For ReMoS4 (P-3m1), the task is to find the pressure at which the density comes to 6.91 g/cm³, give or take 0.01 g/cm³. The runs were done with PBE+D3(BJ) in GPAW 26.7.0. Keep in mind that we can only run the calculations at 0, 0.5, 1 and 2 GPa, so the answer has to be one of those settings.

I started at 0 GPa, which gives 6.69 g/cm³.
The current result is too low, and pressure raises the density. Putting those two together, the next setting to try was 1 GPa. It gave 6.81 g/cm³.
A linear estimate from the last two runs suggests 1.83 GPa. I ran the nearest available setting, 2 GPa, and got 6.92 g/cm³.
Since this is within the tolerance, the search is finished, with three runs in total.